At what biaxial strain in the (110) plane is the density of AlRu (CsCl type) equal to 8.183 g/cm³, within 0.020 g/cm³? HSE06 calculations in the unnamed plane-wave code give the answer. The search is limited to -1.6, -0.8, 0, +0.8 and +1.6 %, as runs at other settings are not possible.

The first run, at 0 %, gives 8.096 g/cm³. The current value is too low. It is known that stretching a crystal usually lowers its density. This points to -1.6 %, and the run there gives 8.266 g/cm³.

A straight line through the last two runs reaches the target at about -0.82 %. The nearest available setting is -0.8 %, which gives 8.182 g/cm³. This meets the target of 8.183 g/cm³ within the tolerance, and the search ends after three runs.